Which biaxial strain in the (001) plane gives CdSe (zinc blende) an in-plane stress of 0.418 GPa, within 0.040 GPa, is the question here, and calculations with PET-OMAD-S in UPET settle it. Runs are available at -1, -0.5, +0.5 and +1 % and at no other settings.

The search starts at -0.5 %, where the result is -0.207 GPa. The value so far is too low. Since more stretching needs more tensile stress, the search moves to +0.5 %, which gives 0.196 GPa.

A straight line through the last two runs reaches the target at about +1.05 %. The nearest available setting is +1 %, and it gives 0.392 GPa. The value now falls within the tolerance, which ends the search after three runs.

The runs discussed above appear in order in the following table.

```
strain (%)  in-plane stress (GPa)
-0.5                       -0.207
0.5                         0.196
1                           0.392
```